Using Tersoff in LAMMPS 22 Jul 2025, I searched for the strain along [110] under uniaxial stress at which the calculated density of Ge (diamond) equals 5.361 g/cm³ to within 0.005 g/cm³. Calculations can be carried out only at the following settings: -1, 0, +1 and +2 %.

The first run, at 0 %, gave 5.330 g/cm³. Given that stretching a crystal usually lowers its density, and that the value so far was too low, the appropriate next setting was −1 %. At this setting I found 5.364 g/cm³. The result agrees with the target within the tolerance, and the search was complete after two runs.